# Selecting from crystals that contain nitrogen by density

Calculations with PET-OMat-S in UPET, done for one candidate at a time, are used to find which of 13 crystals that contain nitrogen has a density of 3.1 g/cm³, within 0.3 g/cm³.

The mean atomic mass, already known, is listed for each candidate below.

| candidate | structure | mean atomic mass (u) |
|---|---|---|
| CrMoN2 | R-3m | 43.99 |
| Hf3TiN4 | P2_1/m | 79.92 |
| ZrMoN2 | P-6 | 53.80 |
| HfWN2 | P-6m2 | 97.59 |
| ZrTi6C2N5 | Cm | 33.75 |
| Al2InSb2N | I-4m2 | 71.05 |
| AlGaInN3 | Cm | 42.26 |
| Al2Ga2P3N | Fmm2 | 37.54 |
| TiMoN2O2 | C2/m | 33.97 |
| Ga6InN7 | R-3m | 45.09 |
| YAlGaN3 | Imm2 | 37.94 |
| AlN | wurtzite | 20.49 |
| YSc7N8 | P4/mmm | 32.23 |

Guiding the choice is a trend seen in earlier results for crystals that contain nitrogen: a higher mean atomic mass mostly goes with a higher density.

First comes YAlGaN3, whose density comes out as 5.6 g/cm³.

Too high. Moving to a lower mean atomic mass, the next choice is YSc7N8 (32.23 u), which yields 4.5 g/cm³.

Linear estimate from the last two results: a mean atomic mass of about 24.96 u. Nearest among those left is AlN with 20.49 u. Its result is 3.2 g/cm³.

That is close enough to 3.1 g/cm³, so the search stops after three runs.